# Matching a target volume per atom within crystals that contain aluminium

Goal: among 16 crystals that contain aluminium, find one whose volume per atom is 31.90 Å³, allowing 0.70 Å³ either way. We run MACE-MPA-0 in MACE for one candidate at a time.

We already have the mean atomic mass for each candidate, so we list it here:

| candidate | mean atomic mass (u) |
|---|---|
| AlGa4InAs6 (Cm) | 72.5 |
| YAlN2 (P4/nmm) | 36.0 |
| AlInSbN (R3m) | 69.4 |
| Ba2ScAl3O8 (P3) | 37.8 |
| Li2AlInTe4 (I-4) | 83.3 |
| AlCuSe2 (R3m) | 62.1 |
| Ti5Al6Rh (P4/mmm) | 42.0 |
| Al3GaO6 (R3) | 24.7 |
| Al4CoCu (I422) | 38.4 |
| ScAl2InO6 (I-42m) | 31.0 |
| Al2Ga2Sb3P (Pm) | 73.7 |
| Sc2AlGa3P3N3 (Cm) | 38.4 |
| HfMn4Al8 (I4/mmm) | 47.2 |
| ScHf3Al12 (P4mm) | 56.5 |
| MgZnAl2Ga2O8 (Imm2) | 29.4 |
| Ti6AlInC2 (P4/mmm) | 45.3 |

For crystals that contain aluminium, earlier results suggest that the mean atomic mass and the volume per atom tend to rise together: a higher mean atomic mass mostly means a larger volume per atom. That guides which candidate to try. Starting with Al2Ga2Sb3P, we get 27.45 Å³. The result is below the target, so we move to a higher mean atomic mass and try Li2AlInTe4, at 83.3 u. It gives 31.96 Å³. So this crystal matches within the tolerance, and the search stops here.